At which share of As replaced by Sb does the lattice parameter a of AlGa3In2As6 (Cm) reach 21.466 Å, within 0.080 Å? This is answered here by calculations with MACE-MPA-0+D3(BJ) in MACE. The data set covers the settings 0, 33.3, 50, 83.3 and 100 % and no others.

The search starts at 50 %, and the value there is 22.237 Å. The value is above the target. One run alone does not show the direction, so we try 0 % next and obtain 21.421 Å. That result is close enough to the target of 21.466 Å, and no further runs are needed.